### Mg3Zn2O5 (R-3m) and the shear strain between [1-100] and [11-20] needed for a target mean nearest-neighbour distance

This search asks which shear strain between [1-100] and [11-20] gives Mg3Zn2O5 (R-3m) a mean nearest-neighbour distance of 2.089 Å, to within 0.001 Å. Each step is a rigid-ion Morse calculation in LAMMPS. Only the settings 0, +1.12, +2.25 and +3.38 % are available for calculation.

The first run, at +3.38 %, gives 2.083 Å. The search starts at an extreme setting, and the value there is too low. That leaves only one direction to go. Setting +1.12 % comes next and yields 2.097 Å. A linear estimate from the last two results points to about +2.4 %. We run the closest setting, +2.25 %, and get 2.089 Å. That is within the tolerance, so the search stops here.

For reference, the table gathers all of these runs in the order they happened.

<table>
<tr><th>strain (%)</th><th>mean nearest-neighbour distance (Å)</th></tr>
<tr><td>3.38</td><td>2.083</td></tr>
<tr><td>1.12</td><td>2.097</td></tr>
<tr><td>2.25</td><td>2.089</td></tr>
</table>